Determination of the strain along [010] under uniaxial stress at which GaInN2 (Pmc2_1) attains a target minimum direct gap

The question addressed was at which strain along [010] under uniaxial stress the minimum direct gap of GaInN2 (Pmc2_1) attains 0.456 eV, within 0.006 eV. It was answered by PBEsol calculations performed with VASP. The accessible settings are restricted to -1.5, -0.75, 0, +0.75 and +1.5 %, and no runs are possible at any other value.

The starting point was 0 %, for which 0.483 eV was found. With the value above the target and only one run available, a second point was required. At +0.75 %, 0.455 eV was obtained. This lies within the tolerance, and the search is ended.